Runs with PET-OMat-S in UPET are used to determine the strain along [001] under uniaxial stress at which HfTiO4 (Pc) has a uniaxial stress of -2.34 GPa, within 0.40 GPa. Results can only be obtained for -1.5, -0.75, +0.75 and +1.5 %.

A first run at -1.5 % yields -4.51 GPa. At this stage the result is too low. It is known that more stretching needs more tensile stress, so the search moved to +0.75 %, which gave 2.24 GPa.

On a linear estimate from the two latest runs, the target lies near -0.78 %. The nearest setting is -0.75 %, giving -2.22 GPa. This lies within the tolerance, so the search ends here.